**Density of HfO2 (P4_2/nmc) as a function of biaxial strain in the (001) plane, and where it meets the target**

At what biaxial strain in the (001) plane does the density of HfO2 (P4_2/nmc) come to 10.66 g/cm³, within 0.03 g/cm³? The runs below, done with PBEsol in VASP, answer this. I should say that runs are possible at -1.6, -0.8, 0, +0.8 and +1.6 % and at nothing in between.

I started at -0.8 %, which gave 10.93 g/cm³.

Up to now the value is too high. It is known that stretching a crystal usually lowers its density. Following that, the search moves on to +0.8 %, where the result is 10.66 g/cm³.

This result is close enough to 10.66 g/cm³, so no further runs are needed. The search took two runs in total.